# A step-by-step screen of crystals that contain aluminium for a wanted shear modulus

The task is to pick out, from 10 crystals that contain aluminium, one that has a shear modulus of 214.66 GPa within 4.00 GPa. We calculate the shear modulus for a single candidate at a time with PBE, run in VASP. We can draw on earlier calculations here, since they give the formation energy of every candidate. The table that follows summarizes them.

| candidate | structure | formation energy (eV/atom) |
|---|---|---|
| AlGa2SbAs2 | I-4m2 | -0.301 |
| TiTaAl5Co | P4/mmm | -0.241 |
| AlN | rock salt | -1.241 |
| Al3GaSb2AsP | Pm | -0.286 |
| Al2RhRu | P4/mmm | -0.887 |
| AlWCN | P3m1 | -0.241 |
| Al3InN4 | P-43m | -0.960 |
| Sc2AlInN4 | P2/m | -1.062 |
| Al2InN3 | Immm | -0.540 |
| AlFeCo2 | Heusler | -0.363 |

For crystals that contain aluminium, earlier results suggest that a higher formation energy usually goes together with a lower shear modulus. This gives us a useful hint about which candidate to try next.

The first candidate is Al2InN3, and the calculation gives a shear modulus of 131.21 GPa.

Since the result is too low, the next candidate should have a lower formation energy. AlN, at -1.241 eV/atom, gives 215.17 GPa.

That is close enough to 214.66 GPa, which makes this crystal the one we wanted. We needed two runs to find it.